### Screening crystals of space group P2/m by mean nearest-neighbour distance

We search among 9 crystals of space group P2/m for one with a mean nearest-neighbour distance of 1.9029 Å within 0.0300 Å, computing one candidate at a time with SevenNet-l3i5 in SevenNet. We start from the mean atomic mass, which is known for all candidates:

| candidate | mean atomic mass (u) |
|---|---|
| Na3Co3GeO8 | 29.8 |
| Zr3Hf2Ti3N8 | 55.4 |
| TaAsP | 95.6 |
| TaMo5 | 110.1 |
| AlGaCu2O4 | 36.0 |
| Li2FeCoO4 | 24.1 |
| TiMo3 | 83.9 |
| Si3GeO8 | 23.7 |
| Mn3FeSb4 | 88.5 |

Earlier results for crystals of space group P2/m show that those with a higher mean atomic mass mostly have a larger mean nearest-neighbour distance. This guides the choice of the next candidate.

For TaMo5, the first candidate, we obtain a mean nearest-neighbour distance of 2.6901 Å.

This is too high, so we take a crystal with a lower mean atomic mass next: AlGaCu2O4, whose mean atomic mass is 36.0 u. It gives 1.8958 Å.

The result lies within the tolerance. We take this crystal as the answer and end the search.